Volume per atom of Ta2Nb2AsP3 (C2) as a function of strain along [100] under uniaxial stress

This section describes a search for the strain along [100] under uniaxial stress that brings the volume per atom of Ta2Nb2AsP3 (C2) to 16.30 Å³, within 0.02 Å³. All runs use PET-OMat-S in UPET 0.3.1. The set of admissible settings is restricted to -2, -1, 0, +1 and +2 %.

An initial calculation at 0 % yields 16.46 Å³. With the value too high, the relation that stretching a crystal usually gives it more volume determines the side on which to continue. The run at -1 % returns 16.37 Å³. A straight line through the last two runs reaches the target at about -1.8 %. The nearest available setting is -2 %, which gives 16.29 Å³. This result is within the tolerance, and the search ends after three runs.

A complete record of the runs described above, in the order of execution, is given below.

```
strain (%)  volume per atom (Å³)
0                          16.46
-1                         16.37
-2                         16.29
```